Which of 11 crystals that contain iridium has a density of 8.74 g/cm³, to within 0.60 g/cm³? We calculate the density with PBEsol in ABINIT 10.8.3, one candidate at a time. The candidates and their known mean atomic masses are as follows.

```
candidate    structure  mean atomic mass (u)
Ir3Ru7           P-6m2                 128.4
IrS2              Pnnm                  85.4
Ti7IrSi8            Pm                  47.0
BaIr2Bi2        I4/mmm                 187.9
TaNbIr6          Fm-3m                 178.4
TiAgIr2         P4/mmm                 135.0
AlIrMo2         P4/mmm                 102.8
Al6CuIr          P-6m2                  52.2
RhIr3            P-6m2                 169.9
Zr4CoIr3Sb4      P-43m                 124.0
AlIr         CsCl type                 109.6
```

In earlier results for crystals that contain iridium, candidates with a higher mean atomic mass have mostly had a higher density, which points the search in a useful direction.

We start with TaNbIr6, whose density comes out as 20.22 g/cm³.

The result lies above the target. We therefore move to IrS2, with a lower mean atomic mass of 85.4 u, and obtain 8.72 g/cm³.

This result is within the tolerance of the target value, so the search stops, having needed two runs.